To find which of 12 films that contain oxygen reaches an ionisation energy of 7.83 eV within 0.10 eV, the candidates are calculated in turn with PW91 in GPAW. The crystal structures used here were relaxed beforehand with PBEsol.

For each candidate, the band gap is already known from previous calculations and is listed below.

| candidate | crystal structure | film | band gap (eV) |
|---|---|---|---|
| Bi2SeO2(101) | I4/mmm | 11.1 Å | 1.345 |
| InCuO2(11-20) | R3m | 3.4 Å | 0.864 |
| LiGaO2(100) | Pna2_1 | 5.4 Å | 3.418 |
| GaPO4(100) | I-4 | 4.9 Å | 3.073 |
| Te3Se2O10(001) | – | 9 Å, Se at the surface | 2.379 |
| LiTaO3(11-20) | R3c | 7.7 Å | 2.956 |
| Ti2SO3(001) | – | 9 Å, S at the surface | 1.997 |
| MnO2(001) | rutile | 5.7 Å | 0.167 |
| BaSrO2(110) | P4/mmm | 10.7 Å | 1.899 |
| HfTiO4(110) | I4_1md | 4.7 Å | 3.760 |
| LiNbO3(0001) | R-3 | 18.9 Å | 3.822 |
| MgZnO2(010) | – | 11 Å, Mg at the surface | 1.744 |

Previous results for films that contain oxygen point to a common trend, in which candidates with a larger band gap mostly have a higher ionisation energy. This trend is used to pick the next candidate.

1. The first crystal to be calculated is Te3Se2O10(001), and the result is 6.17 eV.
2. The result is below the target. The search therefore moves to a crystal with a larger band gap, HfTiO4(110) (3.760 eV), which gives 7.89 eV.

With this result inside the tolerance, the crystal is identified, and the workflow stops after two runs.